At what biaxial strain in the (0001) plane does the volume per atom of ZnCoTeO (R3m) come to 16.830 Å³, within 0.010 Å³? Calculations with PBE in Quantum ESPRESSO will settle this. The calculations are limited to a fixed set of settings, namely -0.5, 0, +0.5 and +1 %, and no values in between are available.

A first run at 0 % yields 16.912 Å³.

The value so far is too high. Since stretching a crystal usually gives it more volume, the next setting should lie on the side this indicates, and so we take -0.5 %, which gives 16.823 Å³.

The result is close enough to the target of 16.830 Å³, and no further runs are needed.